This search covers 11 films with (11-20) faces. The target is an electron affinity of 3.117 eV, with a tolerance of 0.050 eV, and I calculate the candidates singly with PBE in CP2K. Before these calculations, the structures had been relaxed with PBEsol. Here are the known values of the band gap for the candidates, taken from earlier calculations.

```
candidate          crystal structure             film  band gap (eV)
AlBP2(11-20)                     R3m            5.3 Å           0.64
GaIn4SbAs4(11-20)                R3m            4.3 Å           1.42
ZnGeN2(11-20)                   P3m1            7.9 Å           0.18
MgPbSeS(11-20)                   R3m            6.0 Å           0.85
GaAlN2(11-20)                    R3m            9.4 Å           2.10
InAlSb2(11-20)                   R3m            9.0 Å           0.77
HfSiC2(11-20)                    R3m            8.2 Å           0.75
MgScGaO4(11-20)                  R3m            8.2 Å           3.02
Si3Ge(11-20)                     R3m  5.8 Å, H-capped           1.62
SrCa3O4(11-20)                  R-3m            3.4 Å           2.35
Ge(11-20)                        R-3  7.4 Å, H-capped           1.05
```

For films with (11-20) faces, the electron affinity is mostly smaller where the band gap is larger, according to earlier results. This guided my choice. First I calculated GaIn4SbAs4(11-20), and the electron affinity is 3.623 eV. Above target, so the next candidate is GaAlN2(11-20), with a larger band gap of 2.10 eV. It gives 3.611 eV. The value is above the target. I therefore chose SrCa3O4(11-20), with its larger band gap of 2.35 eV, and got 1.221 eV. The search ends here without a match. Going by my results and the rule that guided the search, the wanted crystal should have a band gap from 2.10 eV to 2.35 eV. None of the untried candidates lies in that interval. The nearest I came was 3.611 eV, for GaAlN2(11-20).